## Crystals that contain gallium: locating a crystal with a prescribed band gap

To identify a crystal with a band gap of 1.366 eV (tolerance 0.100 eV) among 13 crystals that contain gallium, PBEsol calculations were run in the unnamed plane-wave code for one candidate at a time. The table below gives the mean nearest-neighbour distance for each candidate, as obtained in previous calculations.

| candidate | structure | mean nearest-neighbour distance (Å) |
|---|---|---|
| Al2GaAs3 | Imm2 | 2.45 |
| Ga5BP6 | Cm | 2.19 |
| AlGaO3 | R-3c | 1.84 |
| Ga7As6P | R3m | 2.43 |
| GaCu2 | I4/mmm | 2.53 |
| Ga3Pt | Pm-3n | 2.57 |
| YAl4Ga4InN10 | Pm | 2.09 |
| GaInSe2 | I4/mcm | 2.61 |
| GaAlP2 | Pmc2_1 | 2.36 |
| Ba2GaSbO6 | P4/mmm | 2.14 |
| Li3Al2GaO6 | C2/m | 1.97 |
| Ga2CuAgTe3Se | Pc | 2.49 |
| Sc3Al2GaN6 | C2/m | 2.12 |

Earlier results for crystals that contain gallium had shown a tendency for those with a larger mean nearest-neighbour distance to have a smaller band gap, and the search made use of this.

For Ga3Pt, the first crystal calculated, the result was 0.000 eV. The next candidate, GaAlP2, was chosen for its smaller mean nearest-neighbour distance of 2.36 Å, because the previous value was too low. It gave 1.317 eV. This crystal was therefore the one sought, and the search ended.